Band gap of K2TaNbO6 (Amm2) as a function of biaxial strain in the (001) plane

The goal is the biaxial strain in the (001) plane at which K2TaNbO6 (Amm2) has a band gap of 1.870 eV, to within 0.009 eV. Runs use PBEsol in VASP. Only the settings -1.5, -0.75, 0, +0.75 and +1.5 % are available for runs.

At 0 %, the calculation gives 1.779 eV.

Too low, but one run alone gives no direction. A second run at +1.5 % gives 1.687 eV.

From a linear estimate the target lies at about -1.48 %. Running at the nearest setting, -1.5 %, yields 1.867 eV.

With this result inside the tolerance, the search is complete.